We search 14 crystals that contain ruthenium for a density of 7.405 g/cm³, within 0.300 g/cm³, calculating one candidate at a time with PBEsol in Quantum ESPRESSO. The mean atomic mass is known for all candidates. The table collects it.

```
candidate    structure  mean atomic mass (u)
PdRuGe2         Pmc2_1                  88.2
Mn3RuTe8           R-3                 107.2
Ba3ZrRu2O9    P6_3/mmc                  56.6
Pd2IrRuGe2       P-6m2                 108.6
RuSi         rock salt                  64.6
TiNbRu4          F-43m                  90.8
Ru3As            Pm-3n                  94.5
MnNiPtRu          Pmmm                 102.4
RuP4            P2_1/c                  45.0
AlCuPtRu2         I4mm                  97.5
CoPd2RuSi8        P4mm                  49.8
HfNiRuSi2        I-4m2                  78.9
RhRu3       Cu3Au type                 101.5
Al5CuRu4         P-6m2                  60.3
```

Among crystals that contain ruthenium, a higher mean atomic mass mostly goes with a higher density, according to earlier results. This guides our next pick.

We begin the search with Ru3As and obtain 11.205 g/cm³.

The value is too high. Next comes RuSi, whose mean atomic mass of 64.6 u is lower, and it gives 7.588 g/cm³.

So this is the crystal we want. The search takes two runs in total.